Goal: find which of 9 crystals that contain ruthenium has a density of states near the Fermi level of 0.5 states/eV per atom, within 0.1 states/eV per atom. The density of states near the Fermi level is calculated for one candidate at a time with revPBE in FLEUR MaX-R8.1. These calculations use structures previously relaxed with PBE. Known mean atomic mass of each candidate:

```
candidate,structure,mean atomic mass (u)
Co5Ru3,P-6m2,75
TaCoIrRu,Pmmm,133
IrRu3,Pmm2,124
Nb3V3Ru2,R3m,79
CoRu7,Pmmm,96
Sr2RuSnO6,C2/m,49
TiTa2NbRu4,Cmmm,113
IrRu,CsCl type,147
CoRuH3,Cmcm,33
```

In crystals that contain ruthenium, mean atomic mass is a useful guide, since earlier results mostly pair a higher mean atomic mass with a higher density of states near the Fermi level. A first calculation for Nb3V3Ru2 gives 0.7 states/eV per atom. That is too high, so the next candidate should have a lower mean atomic mass: Sr2RuSnO6, with 49 u, which gives 0.5 states/eV per atom. Close enough to 0.5 states/eV per atom, so this crystal is the one looked for.